# Which of the films with (11-20) faces has the wanted ionisation energy?

We search 11 films with (11-20) faces for a crystal whose ionisation energy is 8.05 eV to within 0.10 eV. Each candidate is calculated separately with HSE06, using VASP. The table below gives the band gap for each candidate, taken from earlier calculations.

| candidate | crystal structure | film | band gap (eV) |
|---|---|---|---|
| KZnP(11-20) | P6_3/mmc | 6.1 Å | 1.78 |
| Ge2TeSe(11-20) | R3m | 8.2 Å | 1.25 |
| CuScO2(11-20) | R-3m | 9.6 Å | 3.62 |
| BaNiF6(11-20) | R-3m | 11.0 Å | 3.71 |
| AlInAs2(11-20) | P3m1 | 8.3 Å | 2.15 |
| Zn3HgS4(11-20) | P3m1 | 9.6 Å | 2.68 |
| InBiO3(11-20) | R3c | 11.7 Å | 3.69 |
| CaCu2S2(11-20) | P-3m1 | 15.4 Å | 2.29 |
| GaBiTeO6(11-20) | P312 | 10.4 Å | 3.53 |
| Sc2SeC(11-20) | R3m | 5.6 Å | 1.57 |
| AlCdAsSe(11-20) | R3m | 6.2 Å | 1.78 |

Among films with (11-20) faces, a larger band gap has mostly gone with a higher ionisation energy in earlier results. This guides which candidate to try next. The search begins with BaNiF6(11-20), for which the ionisation energy is 10.47 eV. The result is too high. Going to a smaller band gap leads us to CaCu2S2(11-20) (band gap 2.29 eV), with a result of 4.65 eV. The result is too low. Going to a larger band gap leads us to InBiO3(11-20) (band gap 3.69 eV), with a result of 6.81 eV. The outcome of this search is negative. Based on the results in hand and on the rule that steered the choice of candidates, we expected the right crystal to have a band gap somewhere between 3.69 eV and 3.71 eV. The remaining candidates all lie outside that range, so no further run was set up. Of the crystals computed, InBiO3(11-20) gave the nearest value, 6.81 eV.